I used PBE in CP2K to find which of 17 crystals that contain cadmium reaches a longitudinal speed of sound of 3.234 km/s. The tolerance was 0.080 km/s, and each run covered one candidate.

The mean atomic mass is already known for each candidate. Here it is:

| candidate | structure | mean atomic mass (u) |
|---|---|---|
| TlCd3 | R-3m | 135.4 |
| CdHg2Te2Se | P3m1 | 141.3 |
| MnCdS2 | P-3m1 | 57.9 |
| GaCd2CuS4 | I-42m | 60.8 |
| CdHgSeS | P3m1 | 106.0 |
| Sc2CdO4 | spinel | 38.0 |
| CdSe | wurtzite | 95.7 |
| ZnCdHgTe3 | P3m1 | 126.9 |
| ZnCdO2 | R3m | 52.4 |
| ZnCdHgS3 | P3m1 | 79.1 |
| CdZnS2 | P3m1 | 60.5 |
| ScCd | CsCl type | 78.7 |
| RbKCd2F6 | Fm-3m | 46.3 |
| CaCd2As2 | P-3m1 | 82.9 |
| CdSiAs2 | I-42d | 72.6 |
| HgCdSe2 | R3m | 117.7 |
| CdO | rock salt | 64.2 |

Earlier results for crystals that contain cadmium show that those with a higher mean atomic mass mostly have a lower longitudinal speed of sound. I used that to choose among the candidates.

The search began with MnCdS2. That gives 4.604 km/s. That is too high. So the next candidate has a higher mean atomic mass: CdSe, at 95.7 u. It gives 3.498 km/s. A straight line through the last two results puts the target at a mean atomic mass of about 104.7 u. CdHgSeS comes nearest among those left, at 106.0 u. It gives 3.284 km/s. So this is the crystal that meets 3.234 km/s.